Calculations with r2SCAN, run in VASP, are used to locate the biaxial strain in the (100) plane at which the mean nearest-neighbour distance of AlIn3AsN3 (Pm) comes to 2.0724 Å, with a tolerance of 0.0020 Å. Calculations are available at -2.4, -1.2, 0, +1.2 and +2.4 % and at no other settings.

A first calculation is made at 0 % and returns 2.0951 Å. With the current result too high, the next step follows from the fact that stretching a crystal usually moves its atoms apart. That step is -2.4 %, and its value is 2.0737 Å. The target of 2.0724 Å is thereby met within the tolerance, after two runs in all.